# Finding the thickness of a film with (110) faces that gives PbTe (rock salt) the minimum direct gap I want

The aim is to locate the thickness of a film with (110) faces for which the minimum direct gap of PbTe (rock salt) comes to 1.12 eV within 0.02 eV, using r2SCAN in VASP. Before these calculations, all structures had been relaxed with PBE. Runs are only possible at 4.6, 9.3, 13.9 and 18.6 Å, so the answer has to come from one of those settings.

The first run, at 9.3 Å, gives 1.28 eV. The value is above the target. With only one run there is no way to know which direction helps, so a second calculation at 4.6 Å follows and yields 1.51 eV. The direction was wrong, so the search turns around to 13.9 Å, where the result is 1.17 eV. The change was in the right direction, though not enough of it, so the next run continues to 18.6 Å. The result is 1.12 eV. That falls within the tolerance, so no further runs are needed.